Finding the share of Al replaced by Ga at which BaCaAl8 (Cmmm) reaches a target maximum zone-centre vibration frequency

To find the share of Al replaced by Ga that gives BaCaAl8 (Cmmm) a maximum zone-centre vibration frequency of 329 cm⁻¹ (within 6 cm⁻¹), I ran a series of MACE-MPA-0 calculations in MACE. Runs can be set up at 12.5, 50, 75 and 100 %, but not at any setting other than these.

At 50 % the result is 240 cm⁻¹. Too low so far. To see which way the value moves, a second run at 100 % is needed, and it gives 219 cm⁻¹. That step went the wrong way. On the other side, at 12.5 %, the calculation gives 333 cm⁻¹. That is within tolerance of the target, so the search stops here. Exactly 329 cm⁻¹ would lie at about 14.1 %, judging by interpolation between the runs.